Using PBE+D3(BJ) in GPAW 26.7.0, I look for the biaxial strain in the (0001) plane at which the band gap of Ga2In2Se3S (P3m1) equals 0.24 eV, within 0.04 eV. Keep in mind that the calculations cover just -2.4, -1.2, 0, +1.2 and +2.4 %. Values in between were not computed.

The first calculation is at 0 %. It gives 0.60 eV. I am above the target and do not yet know in which direction to go. At -2.4 % I get 1.02 eV.

By a straight line through the two most recent points, the target lies at about +2.1 %. At +2.4 %, the closest setting I can use, I get 0.25 eV. This meets the target of 0.24 eV within the tolerance, and the search stops.